Determination of the biaxial strain in the (0001) plane yielding a specified band gap for PbSbAsO6 (P312)

A band gap of 1.937 eV, within 0.030 eV, was sought for PbSbAsO6 (P312) by varying the biaxial strain in the (0001) plane. All runs were performed with LDA in ABINIT. Relaxation of the crystal structures had been carried out with PBE before these calculations. Only the values -1, 0, +1 and +2 % can be sampled in the calculations.

At 0 %, the first calculation yielded 1.875 eV. As the value was too low and the direction of change was not yet known, a second run was made at +1 %. It gave 1.702 eV. Reversing the direction, a run was made at −1 %, which yielded 2.047 eV. The search ended without a suitable setting. The target of 1.937 eV lies between the results for the neighbouring settings −1 % and 0 %, but neither is within the tolerance. The closer of the two is 0 %, with 1.875 eV, and a straight line between the two results reaches the target at about −0.4 %.

All runs are summarized below in chronological order.

```
strain (%)  band gap (eV)
0                   1.875
1                   1.702
−1                  2.047
```